Reaching a set minimum direct gap in MgSnO2 (P4mm) by varying the pressure

The question is which pressure gives MgSnO2 (P4mm) a minimum direct gap of 2.48 eV, to within 0.02 eV. I answered it with HSE06@PBE calculations in GPAW. The crystal structures used here were relaxed with PBE+D3(BJ) first. Runs are only available at 0, 2, 4 and 6 GPa.

At 0 GPa the result is 2.78 eV.

The value from the first run, at the edge of the available settings, is too high. That leaves one direction only, and 4 GPa gives 2.47 eV.

Close enough to 2.48 eV, so that ends the search after two runs.

Between the runs, exactly 2.48 eV corresponds to about 3.87 GPa by interpolation.